### Finding a crystal with a given surface energy among films with (11-20) faces

We searched 13 films with (11-20) faces for one with a surface energy of 0.718 J/m², within 0.070 J/m². Each candidate was calculated in turn with PET-OMat-S in UPET 0.3.1. Earlier calculations provide the mean nearest-neighbour distance for all candidates. The table lists them.

| candidate | crystal structure | film | mean nearest-neighbour distance (Å) |
|---|---|---|---|
| Al4GaSb2As3(11-20) | R3m | 6.2 Å | 2.51 |
| NiAg(11-20) | WC type | 5.4 Å | 2.49 |
| Cd5SeS4(11-20) | R3m | 4.2 Å | 2.50 |
| MgCdSeS(11-20) | P3m1 | 8.3 Å | 2.48 |
| TaN(11-20) | WC type | 7.3 Å | 2.14 |
| CrMoCN(11-20) | P3m1 | 5.6 Å | 1.94 |
| GaSb(11-20) | wurtzite | 6.5 Å | 2.67 |
| LiAlO2(11-20) | R-3m | 5.6 Å | 1.85 |
| Y2Sc2Si3(11-20) | P-6m2 | 7.1 Å | 2.67 |
| In5As4P(11-20) | R3m | 8.6 Å | 2.63 |
| Al2PN(11-20) | P3m1 | 5.2 Å | 1.97 |
| MnTe(11-20) | NiAs type | 8.4 Å | 2.76 |
| CoPd(11-20) | WC type | 9.3 Å | 2.50 |

The choice of candidates followed a trend from earlier results for films with (11-20) faces. In these, the surface energy mostly falls as the mean nearest-neighbour distance rises.

For MnTe(11-20), the first candidate, the surface energy is 0.412 J/m².

To raise the result, we chose In5As4P(11-20), whose mean nearest-neighbour distance is smaller (2.63 Å). This gives 0.457 J/m².

A straight line through the last two results points to a mean nearest-neighbour distance near 1.88 Å. The nearest candidate left is LiAlO2(11-20) (1.85 Å), and it gives 1.860 J/m².

The linear estimate for the mean nearest-neighbour distance is 2.48 Å. Among those left, MgCdSeS(11-20) is closest, at 2.48 Å. Its value is 0.347 J/m².

The result falls short of the target. Al2PN(11-20), with its smaller mean nearest-neighbour distance of 1.97 Å, gives 0.675 J/m².

The result lies within the tolerance. This crystal is the one sought for a target of 0.718 J/m², found after five runs.